This section describes a search among 8 point defects in crystals that contain lithium for a maximum gap near the Fermi level of 3.02 eV (tolerance 0.09 eV). Candidates were calculated sequentially with LDA in GPAW 26.7.0. For reference, the values of change in volume per atom obtained in earlier calculations are summarised below for all candidates.

```
candidate	crystal structure	defect	change in volume (%)
Li4Zn4AsP3	P-43m	Al-doped, cell of 24 atoms	0.600
CaLi6Cl8	Fm-3m	Pb-doped, cell of 30 atoms	11.143
NaLi3S2	Fd-3m	Sr-doped, cell of 24 atoms	5.837
Li6VBr8	Fm-3m	Te-doped, cell of 30 atoms	3.170
SrLi2GeS4	I-42m	Sb-doped, +0.8% biaxial strain in the (001) plane, cell of 32 atoms	1.424
Li5Br2Cl3	R-3m	I-doped, cell of 40 atoms	1.861
Li2Te	antifluorite	25% As	-5.388
Li2Mg2BiAs	P-4m2	12.5% Sn	-0.387
```

Among point defects in crystals that contain lithium, a larger change in volume per atom has in earlier results mostly gone with a larger maximum gap near the Fermi level. The selection of candidates was guided accordingly. Starting with Sb-doped SrLi2GeS4, the calculated maximum gap near the Fermi level is 1.15 eV. The result is under the target, so we moved to Sr-doped NaLi3S2, a crystal with a larger change in volume per atom (5.837 %). Its value is 3.04 eV. This is the crystal sought, identified after two runs.